### Ionisation energy of HfTiSe2S2 (single layer) as a function of biaxial strain in its plane

We look for the biaxial strain in its plane at which HfTiSe2S2 (single layer) has an ionisation energy of 6.21 eV. A deviation of up to 0.02 eV is accepted. Each run is an HSE03 calculation with the unnamed plane-wave code. We did not relax the structures again here. They had already been relaxed with r2SCAN. Runs are only possible at -1.6, -0.8, 0, +0.8 and +1.6 %.

We start at 0 %. The result is 6.03 eV. The result lies below the target. A second run at -0.8 % should show the direction. It gives 5.94 eV. From a linear estimate, the target lies at about +1.60 %. We pick +1.6 %, the nearest available setting, and get 6.20 eV. This matches 6.21 eV within the tolerance. No further runs are needed.